# Searching among crystals that contain cobalt for a chosen mean nearest-neighbour distance

Which of 12 crystals that contain cobalt comes to a mean nearest-neighbour distance of 2.62 Å, within 0.01 Å, is found by calculating the candidates one after another with PBEsol in GPAW 26.7.0. We already know the mean atomic mass of all candidates. The table lists it.

```
candidate          mean atomic mass (u)
CoNiCu (I4mm)                        60
AlFeCoNi (I4/mmm)                    50
Zr2Co2SbP (R3m)                      76
ScTiCo4 (F-43m)                      55
MnInFeCo (F-43m)                     71
CoCu3 (Cmmm)                         62
CoAuSiGe (Pmn2_1)                    89
TiCo2SnO6 (R3)                       38
Co3Ge2Te2 (R-3m)                     82
CoCuAu2 (C2/m)                      129
CoPt (WC type)                      127
FeCoNi2 (Pmm2)                       58
```

The choice of candidates is guided by what earlier results show for crystals that contain cobalt: a higher mean atomic mass usually comes with a larger mean nearest-neighbour distance.

First in line is Co3Ge2Te2, with a result of 2.51 Å. Since the value falls short, the search moves to CoAuSiGe, whose mean atomic mass of 89 u is higher. It gives 2.37 Å. Contrary to what the mean atomic mass suggested, CoAuSiGe takes the result further from the target. The rule of thumb has its limits, and we carry on. To bring the value up toward the target, we take CoCuAu2, with a higher mean atomic mass of 129 u. Its result is 2.67 Å. Following a straight line through the latest pair of results gives a mean atomic mass of about 122 u. At 127 u, CoPt is the closest candidate left, and it gives 2.62 Å. The value now falls within the accepted range around the target, so this is the crystal the search was after.